For Al3SbAs2 (P3m1), which biaxial strain in the (0001) plane gives a maximum zone-centre phonon frequency without LO shift of 365.71 cm⁻¹? Within 1.00 cm⁻¹ is close enough. Calculations with PBE in VASP 6.6.1 will tell. Bear in mind that the runs are limited to -4.5, -3, -1.5 and 0 %.

We start at -3 %. The result is 372.91 cm⁻¹. That is too high. One run cannot show which way to go, so we try a second setting, at -4.5 %. It gives 381.27 cm⁻¹. Fit a straight line to the last two points. It meets the target at about -1.7 %. So the next run is at -1.5 %, the nearest setting, and gives 365.28 cm⁻¹. This meets the target of 365.71 cm⁻¹. We stop here.